This search looks for the biaxial strain in the (001) plane that brings the strain normal to the plane of Zr3HfO8 (Pm) to -1.72 %, with a tolerance of 0.20 %, using PBEsol calculations run in VASP. The calculations are restricted to the following settings: -2.4, -1.2, +1.2 and +2.4 %.

A first calculation at -2.4 % gives a value of 2.16 %. With the value too high, the choice of the next setting follows from the fact that a crystal that is stretched in a plane usually gets thinner across it. Accordingly, -1.2 % is tried next, and it yields 1.09 %. Based on a linear estimate through the last two runs, the target should lie at about +2.0 %. At +2.4 %, the nearest available setting, the result is -2.25 %. The target lies between the results at -1.2 % and +2.4 %, so the next run is at +1.2 %, between them. It gives -1.11 %. The target of -1.72 % lies between the results for +1.2 % and +2.4 %. These are neighbouring settings, and neither is within the tolerance, so the search stops without a match. Of the two, +2.4 % is closer, at -2.25 %. Drawing a straight line between the results, the target would be reached at about +1.8 %.